The question was at which biaxial strain in the (110) plane the volume per atom of BaSrHf2O6 (P4/mmm) reaches 14.350 Å³, within 0.020 Å³. I answered it with PBE calculations in VASP. Runs are possible at -0.8, 0, +0.8 and +1.6 % and at no setting in between.

The run at 0 % came first, with 14.498 Å³. With the current value too high, and given that stretching a crystal usually gives it more volume, the sensible next step was −0.8 %. It produced 14.343 Å³. This lands close enough to the target of 14.350 Å³, and the search ended after two runs.